We look for the share of In replaced by Al that brings the longitudinal speed of sound of InS (Pnnm) to 4.9 km/s, to within 0.1 km/s, calculating with PBEsol in VASP. The settings available for the runs were 0, 25, 50, 75 and 100 %, and no others.

At 75 %, the first calculation gives 4.1 km/s.

Since the value is too low and one run leaves the direction open, we add a run at 100 %, giving 4.9 km/s.

The result is within the tolerance, so the search is complete after two runs in total.